Calculations with HSE06@PBE in GPAW are used to find the thickness of a film with (11-20) faces at which Mg4Se3S (P-6m2) has a minimum direct gap of 3.090 eV, to within 0.020 eV. The calculations used crystal structures that had been relaxed beforehand with r2SCAN. The choice is limited to 4.5, 6.7, 8.9 and 11.1 Å, because runs were possible only at these settings.

The first run, at 4.5 Å, gives 3.485 eV.

With the first run at the limit of the range and its value too high, only the settings on the far side were left to try. 8.9 Å came next and gave 3.157 eV.

This moved toward the target without reaching it, so we go further to 11.1 Å, which gives 3.093 eV.

The difference from the target is within the tolerance, and the search was complete after three runs.